Determination of the biaxial strain in the (001) plane that gave Si5SnC6 (Pm) the wanted volume per atom

The objective was a volume per atom of 11.106 Å³ (tolerance 0.030 Å³) for Si5SnC6 (Pm), adjusted through the biaxial strain in the (001) plane. Runs were done in UPET with PET-MAD-S 1.6. Runs were possible only at -1.5, -0.75, 0, +0.75 and +1.5 %.

At 0 %, the initial run yielded 11.246 Å³. The last result was too high. The next setting, -1.5 %, was chosen on the side indicated by the fact that stretching a crystal usually gives it more volume. It gave 10.956 Å³.

The last two runs, joined by a straight line, indicated about -0.72 %. At -0.75 %, the closest available, the result was 11.103 Å³. The search ended at -0.75 %, where 11.103 Å³ met the target. It required three runs in all.